# Cu4Pt (R-3m): dependence of the volume per atom on biaxial strain in the (0001) plane

Calculations with MEAM in LAMMPS were used to find the biaxial strain in the (0001) plane that brings the volume per atom of Cu4Pt (R-3m) to 12.862 Å³ within 0.009 Å³. Calculations are available only at 0, +0.5, +1 and +1.5 %.

Starting at 0 %, the calculation gives 12.748 Å³. It is known that stretching a crystal usually gives it more volume. As the value so far is too low, the next run used +1 % and yielded 12.864 Å³.

This meets the target within the tolerance, so the search terminates. Exactly 12.862 Å³ is expected at about +0.983 %, as interpolated between the runs.